# Adjusting strain along [100] under uniaxial stress to reach a chosen effective hole mass in ZnSn7O8 (Cm)

The question addressed is which strain along [100] under uniaxial stress gives ZnSn7O8 (Cm) an effective hole mass of 2.255 mₑ to within 0.004 mₑ. The answer comes from a series of LDA calculations in SIESTA. Structural relaxation was carried out earlier with rev-vdW-DF2, and the relaxed structures served as input for these calculations. The available settings are -1, 0, +1 and +2 %, and runs at any other setting are not possible.

The search begins at 0 %, where the calculation gives 2.323 mₑ. The value lies above the target. Since one run alone does not reveal the direction, a second run is made at +2 %, which gives 2.256 mₑ. With this, the target of 2.255 mₑ is met within the tolerance, and no further runs are needed.